Task: determine the biaxial strain in the (001) plane for which the volume per atom of Cu2O (Pn-3m) equals 12.818 Å³ to within 0.004 Å³, using PBEsol calculations in GPAW 26.7.0. Calculations can only be run at the following settings: -1.5, -0.75, 0, +0.75 and +1.5 %.

The first run, at 0 %, gives 12.783 Å³. So far the result is too low, and stretching a crystal usually gives it more volume. This points to +1.5 %, where we obtain 12.815 Å³. The result agrees with the target of 12.818 Å³ within the tolerance, so no further runs are needed.